## Adjustment of biaxial strain in the (100) plane to obtain a given mean nearest-neighbour distance in MgHgF4 (Cmmm)

The aim is to find the biaxial strain in the (100) plane for which MgHgF4 (Cmmm) has a mean nearest-neighbour distance of 2.1170 Å, to within 0.0020 Å. Calculations with PBE, carried out in CP2K 2026.2, serve this purpose. Only the settings -1.6, -0.8, 0, +0.8 and +1.6 % are accessible to calculation.

The starting point is 0 %, which gives 2.0966 Å.

The result so far is too low. The relation that stretching a crystal usually moves its atoms apart determines the side on which the search continues, and the calculation at +1.6 % yields 2.1161 Å. With this result the target of 2.1170 Å is met within the tolerance, and the search is complete.